Determination of the thickness of a film with (11-20) faces that yields a prescribed mean nearest-neighbour distance in BeTe (wurtzite)

Calculations with PBE in VASP are used to find the thickness of a film with (11-20) faces for which BeTe (wurtzite) attains a mean nearest-neighbour distance of 2.390 Å, to within 0.003 Å. The settings considered here are restricted to 4, 8, 12 and 16 Å.

A first calculation at 12 Å gives 2.410 Å. This value is too high, and a single run does not show in which direction to proceed, so a second run is made at 8 Å. It gives 2.392 Å. The result is therefore sufficiently close to the target of 2.390 Å, and no further runs were needed.